The goal is the strain along [100] under uniaxial stress at which Sr2H2BrCl (P4mm) has a uniaxial stress of 0.43 GPa, to within 0.09 GPa. Each run uses PBEsol in VASP 6.6.1. Only -1.6, -0.8, +0.8 and +1.6 % are open to calculation.

A first calculation at -0.8 % gives -0.46 GPa. The value so far is too low. Since more stretching needs more tensile stress, the next setting is +0.8 %. It gives 0.48 GPa. That is within the tolerance, so no further run is needed. Total: two runs.